Using LAMMPS 22 Jul 2025 with Buckingham, we change the biaxial strain in the (001) plane for TiO2 (I4_1/amd) until its strain normal to the plane lies within 0.2 % of −1.7 %. No setting other than -2.4, -1.2, +1.2 and +2.4 % can be run.

A first calculation at −1.2 % yields 1.3 %. The value so far is too high. Since a crystal that is stretched in a plane usually gets thinner across it, the next setting is +2.4 %, which gives −2.0 %.

Since the runs at −1.2 % and +2.4 % bracket the target, we try +1.2 % in between and get −1.1 %. Between the neighbouring settings +1.2 % and +2.4 % the result passes −1.7 %, yet both miss the tolerance. The nearer is +2.4 % at −2.0 %, and interpolating between them gives roughly +2.0 %.